### Reaching a target volume per atom in Cd3BiAs2N (P-6m2) by adjusting the pressure

This section asks what pressure brings the volume per atom of Cd3BiAs2N (P-6m2) to 26.4 Å³. A tolerance of 0.1 Å³ applies, and the calculations use CHGNet 0.3.0 in the chgnet package. The accessible settings are limited to 0, 1.5, 3 and 4.5 GPa.

The initial run is made at 0 GPa and gives 27.3 Å³. Because pressure lowers the volume per atom, the search can respond to a value that is too high in a definite way. It continues with 1.5 GPa. That run gives 26.4 Å³. This result is within the tolerance. No further run is needed.